Using PBE in VASP, we searched for the biaxial strain in the (001) plane at which TiNiSi2 (P4/mmm) has an in-plane stress of 4.6 GPa, within 0.5 GPa. Only -2, -1, +1 and +2 % are available as settings for the runs.

We started at -1 %. This gives -2.8 GPa. The current result is too low. Because more stretching needs more tensile stress, the search moved to +1 %, which gave 2.6 GPa. From a straight line through the last two results, the target lies at about +1.7 %. At +2 %, the closest setting, the value is 4.9 GPa. This meets the target within the tolerance. The search required three runs.